Our task is to find, among 11 crystals of three elements, a crystal whose electronic permittivity is 9.23, within 0.10. We use PBE+D3(BJ) in Quantum ESPRESSO 7.5 and calculate one candidate after another. The crystal structures themselves come from an earlier relaxation with PBE, a separate method. Before we start, it helps to look at the minimum direct gap of each candidate. These values come from earlier calculations:

```
candidate     structure  minimum direct gap (eV)
AgNO3               R3m                      2.2
RbClO3              R3m                      5.3
AlHO2            Pmn2_1                      5.7
Al3BN4            P-43m                      3.4
MgZnF4             Cmmm                      4.9
LiMgN      half-Heusler                      2.3
Be4Se3S           P-43m                      2.6
MgZnSe2            P3m1                      1.5
Al3BP4            P-43m                      1.3
NaHO             P2_1/m                      2.9
AlB3N4              R3m                      4.0
```

Earlier results tell us something useful about crystals of three elements: when the minimum direct gap is larger, the electronic permittivity is mostly lower. This guides which candidate we pick.

We start with AgNO3. Its electronic permittivity comes out as 3.30. That is too low, so next we try a crystal with a smaller minimum direct gap: Al3BP4, whose minimum direct gap is 1.3 eV. It gives 9.28. This is the one we were after, with the target of 9.23 met, and the search ends after two runs.